Screening films with (110) faces for a chosen ionisation energy

Aim of this series: pick out, from 8 films with (110) faces, a crystal with an ionisation energy of 7.11 eV within 0.06 eV, calculating one candidate at a time with revPBE in SIESTA. The table below records the band gap of the candidates, taken from earlier calculations.

| candidate | crystal structure | film | band gap (eV) |
|---|---|---|---|
| Ga2AsP(110) | – | 8 Å, P at the surface | 1.11 |
| CdBiS2Br(110) | C2/m | 7.8 Å | 2.02 |
| BP(110) | zinc blende | 8.0 Å | 0.73 |
| GaAs(110) | – | 8 Å, As at the surface | 1.06 |
| TiO2(110) | C2/m | 10.7 Å | 2.72 |
| Ga2SbAs(110) | – | 8 Å, Sb at the surface | 0.54 |
| CuInS2(110) | I-42d | 5.9 Å | 1.09 |
| BeTe(110) | zinc blende | 9.9 Å | 1.62 |

Among films with (110) faces, a larger band gap had mostly gone with a higher ionisation energy in earlier results. The search was steered by this.

Started with Ga2AsP(110), which gave 4.89 eV.

Result too low. Moved to a larger band gap with TiO2(110) (2.72 eV): 7.09 eV.

Its result lay within the tolerance, so this was the crystal looked for. The search ended after two runs.